# Crystals that contain nitrogen: locating a target bulk modulus

This entry seeks, among 8 crystals that contain nitrogen, one with a bulk modulus of 141.93 GPa, within 7.00 GPa. The bulk modulus is calculated for one candidate at a time with PET-MAD-S 1.6 in UPET.

Below, the volume per atom of each candidate is given as found in earlier calculations.

| candidate | volume per atom (Å³) |
|---|---|
| YAlIn2N4 (P3m1) | 14.94 |
| BaSrSi2N4 (Cmc2_1) | 14.53 |
| ScInN2 (R3m) | 15.08 |
| ZrTaNb2N4 (P-6m2) | 10.98 |
| AlGa4As3N2 (R3m) | 17.64 |
| Ga6SbAs3N2 (Cm) | 19.27 |
| Ti2Nb2CN3 (Cmmm) | 10.40 |
| Nb8C3N5 (Pmmm) | 11.07 |

Among crystals that contain nitrogen, a larger volume per atom has mostly gone with a lower bulk modulus in earlier results, and the search uses this to choose.

Starting with Ti2Nb2CN3 gives 278.84 GPa. Since the result exceeds the target, ScInN2 follows, its volume per atom being larger at 15.08 Å³. The result is 135.17 GPa. With this result, the crystal sought has been found, and the search stops after two runs.